# Search over thickness of a film with (11-20) faces for a chosen density of states near the Fermi level in AgAu (R-3m)

The aim is to find the thickness of a film with (11-20) faces at which the density of states near the Fermi level of AgAu (R-3m) reaches 0.307 states/eV per atom, to within 0.005 states/eV per atom. The density of states near the Fermi level is calculated with PBEsol in VASP. Calculations are available only at the following settings: 4.3, 5.7, 7.2 and 8.6 Å.

A first calculation at 8.6 Å gives 0.345 states/eV per atom. The search proceeds to 5.7 Å and obtains 0.280 states/eV per atom. This follows from the first run, made at the edge of the range, having returned too high a value, which left only one side to explore. The target lies between the results at 5.7 Å and 8.6 Å, so the next run is at 7.2 Å, between the two. It gives 0.305 states/eV per atom. This value is acceptable, being within the tolerance, and the search concludes with three runs in all.

All of the runs mentioned so far are collected below, in the sequence in which they were made.

| thickness (Å) | DOS within 0.2 eV of the Fermi level (states/eV per atom) |
|---|---|
| 8.6 | 0.345 |
| 5.7 | 0.280 |
| 7.2 | 0.305 |